One of 13 crystals that contain copper is wanted whose volume per atom is 15.522 Å³ within 0.300 Å³. The volume per atom comes from LDA+U runs in SIESTA 5.4.2, one crystal per run.

The candidates and their known mean atomic mass:

```json
[
  {"candidate": "CuBiO2 (Immm)", "mean atomic mass (u)": 76},
  {"candidate": "ScGaCu2O4 (P-3m1)", "mean atomic mass (u)": 38},
  {"candidate": "NaCuO (I4/mmm)", "mean atomic mass (u)": 34},
  {"candidate": "AlInCu2Se4 (P-3m1)", "mean atomic mass (u)": 73},
  {"candidate": "AlInCu2O4 (P-3m1)", "mean atomic mass (u)": 42},
  {"candidate": "BaCuSF (P4/nmm)", "mean atomic mass (u)": 63},
  {"candidate": "AlGaCu2O4 (P-3m1)", "mean atomic mass (u)": 36},
  {"candidate": "KCuO (I4/mmm)", "mean atomic mass (u)": 40},
  {"candidate": "CuBiO2 (P2_1/m)", "mean atomic mass (u)": 76},
  {"candidate": "LiCuO (I4/mmm)", "mean atomic mass (u)": 29},
  {"candidate": "ScInCu2O4 (P-3m1)", "mean atomic mass (u)": 44},
  {"candidate": "ScAlCu2O4 (P-3m1)", "mean atomic mass (u)": 33},
  {"candidate": "BaCu2O2 (I4_1/amd)", "mean atomic mass (u)": 59}
]
```

Earlier results for crystals that contain copper show that those with a higher mean atomic mass mostly have a larger volume per atom. This guides the choice of candidates.

The calculation for AlGaCu2O4, the first candidate, yields 10.149 Å³. Too low, so next comes a crystal with a higher mean atomic mass: BaCu2O2, at 59 u. It gives 15.562 Å³. This is the crystal that was looked for. Total: two runs.